In this part we want to find the share of Sc replaced by Al at which the lattice parameter a of YSc5N6 (C2/m) reaches 15.987 Å, within 0.060 Å. To answer this we ran calculations with PBE in the unnamed code. The calculations could be done at 0, 20, 60, 80 and 100 % only.

The first run, at 60 %, gives 16.379 Å. The value is above the target, but from a single run we do not know in which direction to move. A second run at 100 % gives 15.591 Å.

The linear estimate from the last two runs is about 80 %. We used 80 %, the nearest available setting, which gives 15.950 Å. That lies within the tolerance of the target, so no more runs are needed.